The shear strain between [0001] and [11-20] is sought at which ZrMoCN (P3m1) has a mean nearest-neighbour distance of 2.206 Å within 0.002 Å. Each run is a MACE-MPA-0 calculation in MACE. The choice of setting is restricted to 0, +1.5, +3 and +4.5 %.

A first run at 0 % yields 2.214 Å.

With the first run at an extreme setting giving too high a value, the search can continue on one side only. It continues with +3 %, which gives 2.199 Å.

The last two runs, joined by a straight line, reach the target at about +1.6 %. The run at +1.5 %, the nearest setting, yields 2.207 Å.

The result is within the tolerance, so the search stops here, after three runs.